A target band gap of 1.69 eV for AgGaS2 (I-42d), within 0.02 eV, is approached by varying the thickness of a film with (110) faces, with each run computed using rev-vdW-DF2 in VASP 6.6.1. The crystal structures had been relaxed beforehand with r2SCAN. Only the settings 6, 8, 10 and 12 Å were accessible to the calculations.

At 12 Å, a value of 1.59 eV is obtained.

The value from the first run at an extreme setting was found to be too low, which left settings on one side only. 8 Å was taken next and gave 1.69 eV.

The target of 1.69 eV is thus met within the tolerance, and no further runs were required.